**Adjustment of biaxial strain in the (100) plane to obtain a given density in TaWMo2Si8 (Pmmm)**

The aim is to find the biaxial strain in the (100) plane for which TaWMo2Si8 (Pmmm) has a density of 7.993 g/cm³, to within 0.010 g/cm³. Calculations with PBEsol, carried out in VASP 6.6.1, serve this purpose. Calculations can be performed only at the following settings: -0.75, 0, +0.75 and +1.5 %.

An initial calculation at 0 % yields 7.961 g/cm³.

It is known that stretching a crystal usually lowers its density. As the value at this stage is too low, the search proceeds to -0.75 %, which gives 8.034 g/cm³. No available setting reproduces the target of 7.993 g/cm³ within the tolerance. It lies between the results for the neighbouring settings -0.75 % and 0 %, of which 0 % comes closer, giving 7.961 g/cm³. A straight line through the two results reaches the target at approximately -0.33 %.